The question was at which biaxial strain in the (001) plane the mean nearest-neighbour distance of HfTiSiGe (P2_1/m) comes to 2.5769 Å, within 0.0020 Å. We answered it with PBEsol calculations in VASP. No setting other than 0, +0.8, +1.6 and +2.4 % is accessible to the calculations.

We started at 0 % and obtained 2.5532 Å.

So far the result is too low. It is known that stretching a crystal usually moves its atoms apart. The search therefore moves to +1.6 %. There the value is 2.5774 Å.

This meets the tolerance. In total, the search required two runs.